Locating a specified formation energy among crystals that contain aluminium

One candidate at a time, PET-OMAD-S calculations in UPET 0.3.1 give the formation energy of 12 crystals that contain aluminium, until one reaches −0.46 eV/atom within 0.05 eV/atom. Already known for every candidate is the mean atomic mass, listed here:

| candidate | mean atomic mass (u) |
|---|---|
| Al2In2Sb3As (R3m) | 90.5 |
| Al3In3As2N4 (P3m1) | 52.6 |
| Al3Cu4 (C2/m) | 47.9 |
| Al5BPN5 (P3m1) | 20.6 |
| Al2AsP (P-4m2) | 40.0 |
| AlIn5Sb4N2 (Pm) | 93.0 |
| AlIn3Sb2P2 (Amm2) | 84.6 |
| ScAlInN3 (C2/m) | 38.1 |
| Y2ScAlGaN5 (Cm) | 39.0 |
| Zr3Al3C5 (P6_3/mmc) | 37.7 |
| Nb4AlC3 (P6_3/mmc) | 54.3 |
| Al4SbPS3 (P-6m2) | 39.6 |

The choice of candidate follows a trend from earlier results for crystals that contain aluminium: where the mean atomic mass is higher, the formation energy is mostly higher as well.

1. The first run, for Al3Cu4, yields a formation energy of −0.18 eV/atom.
2. With the value too high, Zr3Al3C5 follows, with a lower mean atomic mass of 37.7 u. It yields −0.60 eV/atom.
3. A straight line through the last two results puts the target at a mean atomic mass of about 41.1 u. Of the remaining candidates, Al2AsP comes nearest, at 40.0 u, and gives −0.49 eV/atom.

The result is close enough to the target, and the search stops at this crystal.